# Screening crystals of space group C2/m for a target longitudinal speed of sound

The task is to find, among 11 crystals of space group C2/m, one with a longitudinal speed of sound of 5.850 km/s, within 0.100 km/s. Candidates are calculated one after another with PET-OMat-S in UPET 0.3.1.

We already have the mean atomic mass for each crystal, as follows.

<table>
<tr><th>candidate</th><th>mean atomic mass (u)</th></tr>
<tr><td>Al5Co2Pt3</td><td>83.80</td></tr>
<tr><td>VMo3N2</td><td>61.13</td></tr>
<tr><td>ZrWSn2Se8</td><td>95.35</td></tr>
<tr><td>MnFe3</td><td>55.62</td></tr>
<tr><td>VZn2AsO7</td><td>33.51</td></tr>
<tr><td>Ni2AgAu</td><td>105.56</td></tr>
<tr><td>Al2NiS4</td><td>34.41</td></tr>
<tr><td>AgHgPd2</td><td>130.32</td></tr>
<tr><td>Ni4Pt3</td><td>117.14</td></tr>
<tr><td>Hf2TaW2C5</td><td>96.57</td></tr>
<tr><td>NiPd</td><td>82.56</td></tr>
</table>

The choice is guided by earlier results for crystals of space group C2/m, in which a higher mean atomic mass mostly goes with a lower longitudinal speed of sound.

1. First, MnFe3 is calculated, with a result of 4.336 km/s.
2. Since the result is below the target, the next candidate should have a lower mean atomic mass. We choose VZn2AsO7 (33.51 u), which gives 5.827 km/s.

With this result inside the tolerance, the search stops here, after two runs.